We sought the thickness of a film with (001) faces at which the electron affinity of TiO2 (Pnma) reaches 4.213 eV within 0.010 eV, using PBEsol calculations in VASP 6.6.1. Calculations are available only at the following settings: 4.5, 9, 13.5 and 18 Å.

At 18 Å, the calculation gives 4.003 eV. A value below the target at the limiting setting restricted the search to the settings on the opposite side. Accordingly, 9 Å was chosen for the second run, and it gave 4.035 eV. Since the last step was in the correct direction but insufficient, we continued to 4.5 Å, which gives 4.217 eV. At 4.5 Å, the result of 4.217 eV lies within the tolerance, and the search ends after three runs.